For Si (diamond), the share of Si replaced by C giving a Young's modulus of 785.50 GPa within 50.00 GPa is located with PBEsol calculations in Quantum ESPRESSO. Results can be obtained at 0, 62.5, 87.5 and 100 % and at no intermediate or additional settings.

At 62.5 %, a value of 509.81 GPa is obtained.

Since the result is too low and one run does not show the direction, 100 % is tried next. The result is 1140.40 GPa.

Linear estimation from the last two runs gives about 79 %. The run is made at 87.5 %, the closest available, with the result 776.01 GPa.

This is within the tolerance, and the search ends.